The aim is to find the pressure at which the density of BN (P6_3/mmc) reaches 2.402 g/cm³, within 0.009 g/cm³. Calculations with r2SCAN+rVV10 in VASP answer this. The search is restricted to 0, 0.5, 1 and 2 GPa, since runs are possible at these settings alone.

At 0.5 GPa, the result is 2.358 g/cm³. It is known that pressure raises the density. With the current value too low, this fixes the side on which the next setting lies. The run at 2 GPa gave 2.430 g/cm³. A linear estimate puts the target at roughly 1.42 GPa. The nearest setting, 1 GPa, gives 2.384 g/cm³. No available setting gives a result within the tolerance. The target of 2.402 g/cm³ is bracketed by the neighbouring settings 1 GPa and 2 GPa. Of these, 1 GPa comes closest, with 2.384 g/cm³. A straight line through the two results meets the target at roughly 1.39 GPa.